### Searching among indium-doped crystals for a crystal with a chosen change in volume per atom

The aim is to find which of 8 indium-doped crystals has a change in volume per atom of 1.36 %, within 0.06 %, calculating one candidate at a time with PET-OMAD-S in UPET 0.3.1.

From earlier calculations, distance to the site's neighbours is already known for each candidate:

```
candidate	crystal structure	defect	mean distance to neighbours (Å)
SiGe3	Pmn2_1	In-doped, cell of 32 atoms	2.565
AlAg2BS4	I-4	In-doped, cell of 40 atoms	2.437
Ta5Si3	I4/mcm	In-doped, cell of 32 atoms	2.844
Si3C	R3m	In-doped, cell of 28 atoms	2.315
Cd4Te3Se	Pm	In-doped, cell of 32 atoms	2.754
Ga2CdO4	spinel	In-doped, cell of 28 atoms	2.169
CaCuO2	P4/mmm	In-doped, cell of 32 atoms	2.038
Si9GeC2	Cm	In-doped, cell of 24 atoms	2.172
```

Guiding the choice is a rule from earlier results for indium-doped crystals: as distance to the site's neighbours rises, change in volume per atom mostly falls.

The search begins with In-doped Si3C, which gives 2.81 %.

Since the result is above the target, In-doped Cd4Te3Se is chosen next for its larger distance to the site's neighbours of 2.754 Å. Its result is 0.65 %.

Joining the last two results by a straight line gives a distance to the site's neighbours of about 2.610 Å. In-doped SiGe3, with 2.565 Å, is nearest among those left and yields 1.82 %.

After three runs, the search has not found the wanted crystal. The results so far, together with the rule that guided the search, place its distance to the site's neighbours between 2.565 Å and 2.754 Å, yet none of the untried candidates falls in that range. The closest result came from In-doped SiGe3, with 1.82 %.